This exercise finds the share of Se replaced by S giving Sc2TeSe2 (R3m) a density of 4.57 g/cm³, within 0.04 g/cm³. All runs are rVV10 calculations in the unnamed plane-wave code. Only the settings 0, 25, 50, 75 and 100 % are available for runs.

Starting at 100 % gives 3.90 g/cm³. The first result, taken at an end of the range, was too low. This leaves only one direction open. Running with 50 % gives 4.33 g/cm³. The last two runs define a line that meets the target near 22 %. Running at 25 %, the nearest setting, gives 4.56 g/cm³. The deviation from the target of 4.57 g/cm³ is within the tolerance, so no further runs are needed.